Calculations with PBEsol in GPAW, made for one candidate at a time, are used to identify which of 10 crystals of space group P-6m2 has a shear modulus of 12.5 GPa, within 3.0 GPa.

Values of the mean nearest-neighbour distance, taken from earlier calculations, are shown for every candidate in the table.

| candidate | mean nearest-neighbour distance (Å) |
|---|---|
| CsSr2AsI2 | 3.3476 |
| BaLiBi | 3.1010 |
| NbRuGe | 2.5846 |
| VRuGe | 2.5223 |
| Pb3Te2Se | 3.1501 |
| Na6BiSb | 3.1204 |
| TaRuGe | 2.5855 |
| TiTaSi2 | 2.6507 |
| LaLuO3 | 2.2881 |
| Ti4AlCdC2 | 2.3054 |

Previous results show a trend within crystals of space group P-6m2: a larger mean nearest-neighbour distance mostly goes with a lower shear modulus. The search uses this to choose.

As a starting point, NbRuGe is calculated, giving a shear modulus of 93.0 GPa. Too high a result leads to CsSr2AsI2, a candidate with a larger mean nearest-neighbour distance (3.3476 Å). The calculation gives 12.8 GPa. With this value inside the tolerance, the search is complete after two runs.